**Finding the biaxial strain in the (001) plane that sets the mean nearest-neighbour distance of ZnHgTeS (Pmm2)**

We wish to know the biaxial strain in the (001) plane at which the mean nearest-neighbour distance of ZnHgTeS (Pmm2) comes to 2.513 Å, give or take 0.001 Å. Calculations with PET-OMat-S+D3(BJ), carried out in UPET 0.3.1, will settle the question. We are restricted to the settings -0.8, 0, +0.8 and +1.6 %, since runs are possible at these and at no others.

At 0 % the calculation gives 2.501 Å. Our value is too low at this stage. Since stretching a crystal usually moves its atoms apart, the next setting to try is +1.6 %, and it gives 2.513 Å. This lies within the tolerance, so we are finished after two runs.